A band gap of 1.72 eV, within 0.01 eV, is targeted for Ca2TaSbO6 (I4/m) by varying the pressure. All runs were made in CP2K with PBE. It should be kept in mind that calculations are possible at 0, 2, 4 and 6 GPa and at no other settings.

Starting at 0 GPa, the result is 1.81 eV. 4 GPa was taken next, giving 1.70 eV. This follows because the first run, made at an extreme setting, was too high, so only settings on one side were left. The target lies between the results at 0 GPa and 4 GPa, so 2 GPa is tried next. It gives 1.76 eV. No available setting reaches the target of 1.72 eV within tolerance. It is bracketed by the neighbouring settings 2 GPa and 4 GPa, of which 4 GPa is closer, with 1.70 eV. From a straight line between the two results, the target would be met at about 3.3 GPa.